GeC (zinc blende): adjusting biaxial strain in the (001) plane to reach a prescribed volume per atom

Calculations with PBEsol, performed in VASP, are used to determine the biaxial strain in the (001) plane at which the volume per atom of GeC (zinc blende) equals 11.582 Å³ to within 0.030 Å³. Within this study, a crystal can be evaluated at -2, -1, 0, +1 and +2 % only.

At 0 %, the initial calculation yields 11.882 Å³. So far the value is too high. It is known that stretching a crystal usually gives it more volume. The search therefore moves to −1 %, and the result is 11.726 Å³. According to a linear estimate based on the last two runs, the target should be met at about −1.9 %. At −2 %, the nearest setting that can be used, the result is 11.569 Å³. The target of 11.582 Å³ is thereby met within the tolerance, and the search stops here.